We searched for the biaxial strain in the (0001) plane that brings the density of Si3SnC4 (P3m1) to 4.312 g/cm³ within 0.010 g/cm³, using PBEsol in VASP 6.6.1. No setting other than 0, +1, +2 and +3 % can be run.

The first run, at 0 %, gives 4.465 g/cm³.

+1 % is run next, because the value is too high and stretching a crystal usually lowers its density. It gives 4.388 g/cm³.

From a straight line through the last two runs, the estimate is +2.0 %. The run at +2 %, nearest to it, gives 4.313 g/cm³.

That matches 4.312 g/cm³ within tolerance, so the search stops here, after three runs.